Objective: find the share of Cl replaced by Br at which the mean nearest-neighbour distance of SrHCl (P4/nmm) reaches 2.69 Å within 0.01 Å. Each run is a PET-OMAD-S calculation in UPET 0.3.1. Runs are available only at the following settings: 0, 25, 50, 75 and 100 %.

The first run is made at 0 % and gives 2.65 Å. First run: boundary setting, value too low. Consequently only one direction is open. The next run, with 50 %, returns 2.67 Å.

From a linear estimate the target lies at about 100 %. At 100 %, the nearest available setting, the value is 2.71 Å. A straight line through the last two runs reaches the target at about 75 %. The nearest available setting is 75 %, which gives 2.69 Å. This meets the target: at 75 % the value is 2.69 Å. The search used four runs.